At which biaxial strain in the (0001) plane does the density of MgZn3Te2Se2 (P3m1) reach 4.743 g/cm³, within 0.007 g/cm³? We answer this with calculations using AM05 in SIESTA. The available settings are 0, +0.8, +1.6 and +2.4 %. Values between them cannot be run.

We start at 0 %. The result is 4.839 g/cm³. At this point the result is too high. It is known that stretching a crystal usually lowers its density. Applying this, the next setting is +1.6 %, and the run gives 4.741 g/cm³. This is within the tolerance, so the search ends.